SevenNet-l3i5 calculations in SevenNet are used to find, among 14 crystals of four elements, one with a transverse speed of sound of 2.962 km/s. A result within 0.100 km/s counts as a match. Candidates are calculated one by one. Earlier calculations give the volume per atom of each candidate. They are listed below.

| candidate | volume per atom (Å³) |
|---|---|
| HfV2MoN4 (P2/m) | 10.0 |
| BaHfAl2O6 (P4/mmm) | 10.6 |
| Ge3SnTe2Se2 (Pm) | 27.5 |
| Fe6Co2NiPt3 (Amm2) | 12.7 |
| TaNb2Si9C12 (P31m) | 11.3 |
| Mg2TiGeO6 (C2/m) | 9.7 |
| Na2TaSbO6 (R-3) | 12.0 |
| Cd4Te2SeS (P3m1) | 32.1 |
| ZrHf2NbO8 (Amm2) | 11.4 |
| Al2RuBiO6 (R3) | 10.7 |
| SrZrAg2Te4 (Cmm2) | 33.4 |
| Hf2SiSnO8 (P-1) | 11.4 |
| CoNiRuSi6 (P3m1) | 13.6 |
| LaLuAl2O6 (P2_1/c) | 13.0 |

Earlier results for crystals of four elements show that a larger volume per atom mostly goes with a lower transverse speed of sound. This guides the choice of candidates.

The first run is for SrZrAg2Te4. Its transverse speed of sound is 1.352 km/s.

The value falls short. Moving to a smaller volume per atom, the next candidate is CoNiRuSi6 (13.6 Å³). It gives 2.046 km/s.

Below the target. The search turns to Mg2TiGeO6, whose volume per atom is 9.7 Å³, a smaller value. Its result is 3.427 km/s.

The result is above the target. The next candidate should have a larger volume per atom. LaLuAl2O6, at 13.0 Å³, gives 3.013 km/s.

This crystal is the one sought. The search ends.